### Finding a crystal with a given minimum direct gap among crystals that contain germanium

Here the question is which of 10 crystals that contain germanium reaches a minimum direct gap of 2.00 eV within 0.07 eV, answered by calculating one candidate at a time with WC in GPAW. Structural relaxation had been carried out separately with PBE, prior to the calculations reported here.

For each candidate, the known mean atomic mass is given in the following table.

| candidate | structure | mean atomic mass (u) |
|---|---|---|
| SiGeC14 | Imm2 | 16.8 |
| Si2GeSnO8 | P2/m | 31.3 |
| Cd2GeSnO6 | R3 | 51.2 |
| SiGeO4 | P-42_1m | 27.5 |
| GeSn5O6 | Cm | 63.5 |
| SiGe4 | C2/m | 63.7 |
| Si5GeN8 | R-3m | 23.2 |
| Cd2WGeO6 | R3 | 57.7 |
| HfSiGeSe6 | P2 | 83.7 |
| In2GeSnO7 | Cm | 48.5 |

Since, for crystals that contain germanium, a higher mean atomic mass has mostly been found together with a smaller minimum direct gap, this trend served as a guide for the choice. For Cd2GeSnO6, the first candidate, the result is 1.09 eV. Below target. Next is Si5GeN8, chosen for its lower mean atomic mass (23.2 u), with the result 2.29 eV. Next, Si2GeSnO8 is chosen, since its mean atomic mass of 31.3 u lies nearest to 30.0 u, where a straight line through the last two results meets the target. It gives 2.08 eV. Too high. A crystal with a higher mean atomic mass is chosen, In2GeSnO7 (48.5 u), and gives 1.43 eV. Based on the results so far and the rule guiding the search, the sought crystal should have a mean atomic mass between 31.3 u and 48.5 u. None of the untried candidates falls in this interval, so the search ended without a match after four runs. The closest result was that of Si2GeSnO8, at 2.08 eV.